# Screening crystals that contain lead for one particular minimum direct gap

Here are 9 crystals that contain lead. We want one whose minimum direct gap comes to 1.62 eV, within 0.07 eV. Candidates are calculated one after another with revPBE in SIESTA 5.4.2. The atomic positions and cells come from an earlier relaxation with PBE.

Each candidate comes with a known mean atomic mass:

\begin{tabular}{lrr}
\hline
candidate & structure & mean atomic mass (u) \\
\hline
Pb4SeS3 & R-3m & 125 \\
SrZr2PbO6 & I-42m & 57 \\
SrSn2PbO6 & I-42m & 63 \\
ZnPbSeS & R3m & 96 \\
Ba2Sn3PbO9 & P4/mmm & 65 \\
CaAl4PbTe8 & P422 & 98 \\
SrTi2PbO6 & I-42m & 49 \\
ZrTiPb2O6 & P4/mmm & 65 \\
CaAl4PbSe8 & P422 & 70 \\
\hline
\end{tabular}

In earlier results for crystals that contain lead, those with a higher mean atomic mass mostly had a smaller minimum direct gap. This rule shapes which candidate comes next. We start with Ba2Sn3PbO9. The calculation gives 1.05 eV. That is too low, so the next candidate should have a lower mean atomic mass. The choice is SrTi2PbO6, whose mean atomic mass is 49 u. It gives 1.93 eV. Drawing a straight line through the last two results suggests a mean atomic mass of about 55 u. Next is SrZr2PbO6, which comes nearest with 57 u. It returns 3.43 eV. The result for SrZr2PbO6 moved away from the target, against the rule of thumb. So the mean atomic mass is not all that counts. The search goes on. Since the result is above the target, I picked SrSn2PbO6, with a higher mean atomic mass of 63 u, and got 1.62 eV. This crystal is the one the search was looking for.